The task is to identify which of 9 films with (100) faces that contain nitrogen reaches an ionisation energy of 5.18 eV within 0.06 eV. Calculations with PBE in the unnamed plane-wave code treat one candidate at a time.

The following table reports the mean nearest-neighbour distance of each candidate from earlier calculations.

\begin{tabular}{lrrr}
\hline
candidate & crystal structure & film & mean nearest-neighbour distance (Å) \\
\hline
La4S3N2(100) & Pnnm & 10.2 Å & 2.526 \\
Sc3Al2N5(100) & C2/m & 6.9 Å & 1.997 \\
Au4N3F3(100) & C2 & 9.0 Å & 1.984 \\
YScInN3(100) & Imm2 & 10.0 Å & 2.171 \\
Al3AsN2(100) & Imm2 & 8.2 Å & 1.969 \\
GaIn2As2N(100) & Imm2 & 5.9 Å & 2.215 \\
Y2ScInN4(100) & I-4m2 & 9.6 Å & 2.272 \\
Al9SbAs2N6(100) & – & 10 Å, Sb at the surface & 1.979 \\
YSc4N5(100) & C2/m & 18.8 Å & 2.174 \\
\hline
\end{tabular}

For films with (100) faces that contain nitrogen, earlier results indicate that the mean nearest-neighbour distance and the ionisation energy mostly move in opposite directions: a larger mean nearest-neighbour distance tends to accompany a smaller value of ionisation energy. The choice of candidates follows this.

1. The first candidate is YScInN3(100), with an ionisation energy of 3.78 eV.
2. The result lies below the target. The search therefore moves to Al3AsN2(100), whose mean nearest-neighbour distance is smaller at 1.969 Å, and obtains 5.21 eV.

With this result the search for a crystal matching 5.18 eV is complete.